Goal: find the share of In replaced by Al that brings the lattice parameter a of In8Te2Se3S3 (P3m1) to 3.819 Å, give or take 0.020 Å. Method: PBE+D3(BJ), code: the unnamed code. The setup allows runs at 0, 12.5, 50, 75 and 100 % and at nothing in between.

At 100 % the result is 3.749 Å. The first run sat at one end of the available range and came out too low, so only settings on one side remain. The next run uses 50 % and gives 3.889 Å.

A linear estimate from the last two runs points to about 75 %. We run at the closest available setting, 75 %, and get 3.830 Å. That is within the tolerance, so the search ends here.